## A target Debye temperature among crystals of three elements

Among 11 crystals of three elements, find one with a Debye temperature of 533.98 K to within 10.00 K. Each candidate needs its own PET-OMat-S calculation in UPET 0.3.1.

From earlier calculations we have the volume per atom of all candidates. The table lists them.

| candidate | structure | volume per atom (Å³) |
|---|---|---|
| CdSnAs2 | I-42d | 29.604 |
| V2PN | R-3m | 11.239 |
| SrZn3Ga | I4mm | 20.890 |
| In2Pd2Bi | P3m1 | 22.396 |
| TiIn6W | C2/m | 21.105 |
| Y4TaN5 | I4 | 13.778 |
| TaNbRu2 | P4/mmm | 16.173 |
| Ta3NbO8 | P2/m | 12.071 |
| CdSnO2 | P4/mmm | 15.136 |
| WSiGe | I4mm | 14.521 |
| AuIrSe2 | R-3m | 22.981 |

Among crystals of three elements, a larger volume per atom mostly goes with a lower Debye temperature. We use this to choose the next candidate. We begin with In2Pd2Bi. It gives 168.08 K. Too low. The next candidate should have a smaller volume per atom. We take V2PN (11.239 Å³), which gives 540.16 K. So this crystal is the one sought. We stop here.